The aim of this part of the work was to locate the thickness of a film with (100) faces for which the electron affinity of SrAlGaSe4 (P4/nbm) equals 3.850 eV within a tolerance of 0.040 eV. The calculations were carried out with r2SCAN+D3(BJ)-ATM in the unnamed code. Since runs are possible only at 3.8, 7.7, 11.5 and 15.3 Å, the answer is restricted to these values.

Starting at 7.7 Å, we obtain 3.504 eV. With the value below the target and only one run available, we probed the dependence with a calculation at 15.3 Å, which gives 3.838 eV. This is close enough to the target of 3.850 eV to fall within the tolerance, which ended the search.